Target: a transverse strain of 0.33 % for SiC (zinc blende), to within 0.03 %. Variable: strain along [111] under uniaxial stress. Calculations: PBE, VASP. Calculations are available only at -3, -1.5, +1.5 and +3 %.

The search begins at −1.5 % with a result of 0.14 %. The result is too low. The next setting, −3 %, was taken on the side indicated by the fact that a crystal that is stretched in one direction usually shrinks across it. It gave 0.31 %. This satisfies the tolerance for the target value 0.33 %, and the search ends after two runs.